Among 15 crystals that contain copper, one with a maximum zone-centre phonon frequency without LO shift of 204.8 cm⁻¹ within 9.0 cm⁻¹ is sought. The calculations use SevenNet-0 in SevenNet, one candidate at a time.

The mean atomic mass is already known for each candidate and is listed below.

```
candidate          mean atomic mass (u)
CuPTe2 (P-4m2)                    87.43
InCu4Au (F-43m)                   94.33
In2Cu3Sn (Amm2)                   89.83
AlCu2Mo (F-43m)                   62.51
InCuF4 (Cmmm)                     42.39
Mg5CuO6 (Cm)                      23.42
Ni2CuPt12 (I4/m)                 168.13
CaCu2Sn2 (P4/nmm)                 80.92
Cu2AgRu (P3m1)                    84.01
In3Cu5 (P-6m2)                    82.77
Co2CuPd (P4mm)                    71.96
CuRh (WC type)                    83.23
In2CuAg4Pd (Pmm2)                103.89
AlCuIr (P3m1)                     94.25
Cu5Au3Sn8 (P-3m1)                116.14
```

For crystals that contain copper, earlier results indicate that maximum zone-centre phonon frequency without LO shift mostly falls where mean atomic mass is higher. The search uses this to pick candidates.

Starting with Cu2AgRu, the calculation gives 238.6 cm⁻¹.

Since the result is too high, InCu4Au is chosen next for its higher mean atomic mass of 94.33 u, and it gives 295.3 cm⁻¹.

That is further from the target than before, so the mean atomic mass of InCu4Au did not predict it well. The search continues. Since the result is above the target, Cu5Au3Sn8 is chosen next for its higher mean atomic mass of 116.14 u. Its result is 200.1 cm⁻¹.

With this result the crystal that was looked for has been found.